I looked for a volume per atom of 11.661 Å³, within 0.300 Å³, among 14 crystals that contain titanium. Each candidate was calculated in turn, using r2SCAN in the unnamed plane-wave code.

These are the known mean atomic masses of the candidates:

| candidate | mean atomic mass (u) |
|---|---|
| Ti2CN (C2/m) | 30.44 |
| MgTi6AlC2 (P4/mmm) | 36.25 |
| Sr2TiTaNi2As4 (C222) | 82.11 |
| TiB (Pnma) | 29.34 |
| HfTiVN3 (I4mm) | 53.22 |
| HfTi2VSi8 (Cm) | 45.82 |
| Ti4CN3 (I4/mmm) | 30.69 |
| Ti2PtSi2 (P4/mbm) | 69.40 |
| TiAg (P4/nmm) | 77.87 |
| TiZn2SnO6 (R3) | 39.33 |
| TiAlBi2O6 (P4/mmm) | 58.88 |
| Zr2Ti2Al3Ga (P2/m) | 53.61 |
| TiFe2C (Heusler) | 42.89 |
| ZrTiGe2O8 (Immm) | 34.36 |

I chose by mean atomic mass. In earlier results for crystals that contain titanium, crystals with a higher mean atomic mass mostly have a larger volume per atom.

First up was HfTiVN3. The result was 10.117 Å³.

The result was below the target. So I went to a higher mean atomic mass and chose TiAlBi2O6 (58.88 u). That gave 11.466 Å³.

That matches 11.661 Å³ within the tolerance. This is the one. It took two runs.